### Screening crystals of space group P-3m1 for a target volume per atom

The question here is which of 12 crystals of space group P-3m1 has a volume per atom of 27.74 Å³, within 0.80 Å³. The volume per atom is calculated one candidate at a time with PBE in the unnamed code.

Each candidate's mean atomic mass, which is known beforehand, is given below.

```
candidate  mean atomic mass (u)
Cd3Se2                     99.0
SnH                        59.9
Sr2AlO                     54.6
KI                         83.0
Be5Te2                     42.9
NaAg2I3                   103.2
Si3Bi2Te3                 110.6
In2As3                     90.9
Ge2Sb2Te                  103.3
Mg5CdS6                    35.5
KHf3O2                    101.1
Pb3TeSe2                  151.2
```

Since earlier results for crystals of space group P-3m1 show that a higher mean atomic mass mostly goes with a larger volume per atom, the mean atomic mass serves as a guide in this search.

Starting with Mg5CdS6, we obtain a volume per atom of 18.39 Å³. The result lies below the target. We therefore move to a higher mean atomic mass and calculate KI (83.0 u), which yields 46.56 Å³. A straight line through the last two results places the target at a mean atomic mass of about 51.3 u. The closest remaining candidate is Sr2AlO (54.6 u), which gives 25.63 Å³. Following a straight line through the last two results, the target should lie near a mean atomic mass of 57.5 u. The closest remaining candidate, SnH at 59.9 u, gives 27.65 Å³. This crystal therefore meets the requirement, which completes the search.